## Picking one of the crystals that contain selenium by its Fermi velocity

The goal is a Fermi velocity of 2.86 ×10⁵ m/s, within 0.20 ×10⁵ m/s. The candidates are 15 crystals that contain selenium. We compute them one by one using PBEsol in SIESTA 5.4.2. The table below lists the volume per atom for each candidate. These values come from earlier calculations.

```
candidate  structure  volume per atom (Å³)
NiCuTeSe         R3m                  17.6
V2TeSe         P-6m2                  19.5
PtTeSe          P3m1                  22.4
LiTiSe2        P-3m1                  17.9
InTlSeS       P4/mmm                  24.6
CoPtSe2         R-3m                  17.3
InCuSeS         P3m1                  23.3
MnCuSe2         P3m1                  22.0
CaCuSe2       P4/mmm                  22.6
SnSe       NiAs type                  27.3
RbGaSeO         Pmm2                  23.6
HgSnTeSe        Pmm2                  27.5
InSe       rock salt                  25.2
Cd2SeS          R-3m                  21.1
CuSe        P4_2/mmc                  21.1
```

We can lean on earlier results for crystals that contain selenium. In those, the Fermi velocity is mostly higher where the volume per atom is larger. So we pick candidates with that in mind.

Take NiCuTeSe first. It gives 5.15 ×10⁵ m/s. That is too high. So we want a crystal whose volume per atom is smaller. We take CoPtSe2, with a volume per atom of 17.3 Å³. It gives 2.79 ×10⁵ m/s. This meets 2.86 ×10⁵ m/s within the tolerance. So the search has found its crystal.